The question in this section is which of 10 crystals of space group Amm2 has an effective electron mass of 0.406 mₑ, to within 0.030 mₑ. The effective electron mass was calculated one candidate at a time with r2SCAN+rVV10 in VASP. Prior to the calculations reported here, each structure was relaxed with PBE.

The following table shows the band gap of each candidate, which was obtained in earlier calculations.

```
candidate    band gap (eV)
Ca2ZrTiO6              3.4
NaLuTi2O6              2.9
ZrTiGe2O6              1.8
K4Ag2BiSb              1.3
Sr2ZrTiO6              2.8
TaPb2BiO6              2.0
Al12SbAsP10            1.2
WMoO6                  1.9
KLaTi2O6               2.5
TiSnPb2O6              2.1
```

Earlier results for crystals of space group Amm2 show that those with a larger band gap mostly have a larger effective electron mass, and this was used to guide the choice of candidates.

The search started with K4Ag2BiSb, giving an effective electron mass of 0.254 mₑ. As this is too low, a crystal with a larger band gap was needed, and ZrTiGe2O6, at 1.8 eV, gives 0.401 mₑ. This is within the tolerance, so this crystal is the one that was being looked for.